This part of the data set asks at which biaxial strain in the (0001) plane the band gap of Mo2Te3Se (P3m1) reaches 0.50 eV, within 0.01 eV. The answer comes from calculations with PBE+D3(BJ) in VASP. The settings covered by the runs are -1.5, -0.75, 0, +0.75 and +1.5 %. No other settings can be checked with this data.

The first run, at 0 %, gives 0.44 eV. That is too low, but one result alone does not tell which way to move. So the next run is at +1.5 %, which gives 0.39 eV. A linear estimate from the last two runs gives about −1.80 %. The next run is therefore at −1.5 %, the nearest available setting, and the result is 0.50 eV. This meets the target of 0.50 eV within the tolerance. The search took three runs in total.